The task is to find the pressure at which Rb2S (antifluorite) has a minimum optical phonon frequency of 96 cm⁻¹, within 1 cm⁻¹. Calculations with PBEsol, run in Quantum ESPRESSO, provide the answer. The available runs cover 0, 1, 2 and 3 GPa and nothing in between.

The first run, at 0 GPa, gives 82 cm⁻¹. The search began at one boundary of the settings, where the value proved too low. Moving to the only side left, it tries 1 GPa and finds 88 cm⁻¹. Treating the change between the last two runs as linear, we expect the target near 2.3 GPa. The run at 2 GPa, the nearest available, gives 93 cm⁻¹. Drawing a straight line through the last two points puts the target near 2.6 GPa. The closest setting we can use is 3 GPa, and it yields 98 cm⁻¹. The result for 2 GPa and the result for 3 GPa lie on either side of 96 cm⁻¹, and these two settings are neighbours, so nothing in between is available. Neither value is within the tolerance. The closest is 98 cm⁻¹, obtained with 3 GPa, and a straight line between the two results reaches the target at about 2.6 GPa.